Among 10 crystals that contain iodine, a crystal with a density of 3.65 g/cm³, to within 0.20 g/cm³, was sought. Candidates were calculated one after another with r2SCAN+D3(BJ), using VASP 6.6.1. The candidates are listed below together with their mean atomic mass, which was known in advance.

| candidate | structure | mean atomic mass (u) |
|---|---|---|
| SbAsI3Cl3 | P3 | 85.47 |
| KI | rock salt | 83.00 |
| LiI | wurtzite | 66.92 |
| Zn2PI | P3m1 | 72.16 |
| CuI | P4/nmm | 95.22 |
| HgI | wurtzite | 163.75 |
| W2As2IBr | Pm | 120.72 |
| ReMoP2I2 | Pmc2_1 | 99.65 |
| BiI | C2/m | 167.94 |
| BaI2 | CdI2 type | 130.38 |

The choice of candidates was guided by earlier results for crystals that contain iodine, in which the density was mostly higher where the mean atomic mass was higher. The search began with CuI, which gave a density of 6.08 g/cm³. The value lay above the target, so the search moved to a lower mean atomic mass. For LiI, with 66.92 u, the calculation gave 3.47 g/cm³. The crystal was therefore the one sought, and the search concluded.